At which biaxial strain in the (001) plane does HfO2 (rutile) reach a volume per atom of 12.22 Å³, within 0.05 Å³? We answer that by running PBE calculations in VASP 6.6.1. We can only run it at -3, -1.5, 0, +1.5 and +3 %, so those are the settings to pick from.

Our first run is at +1.5 %, and it comes out at 12.96 Å³.

We know that stretching a crystal usually gives it more volume. With the current value too high, the sensible next step is -1.5 %, and that gives 12.43 Å³.

From a straight line through the last two runs, the target should be around -2.7 %. We run at -3 %, the nearest available setting, and get 12.19 Å³.

That lands inside the tolerance around the target of 12.22 Å³, so we stop.